Which biaxial strain in the (001) plane brings Sb2Te2Se (C2/m) to the target volume per atom?

The aim is to find the biaxial strain in the (001) plane at which Sb2Te2Se (C2/m) reaches a volume per atom of 30.133 Å³, to within 0.030 Å³. We use PBEsol calculations, run in VASP. Calculations are only available at the following settings: 0, +0.5, +1 and +1.5 %.

At 0 %, the first run gives 29.780 Å³. The value so far is too low. Since stretching a crystal usually gives it more volume, the next setting to try is +1 %, which gave 30.116 Å³. With that, the result is within the tolerance and the search is done.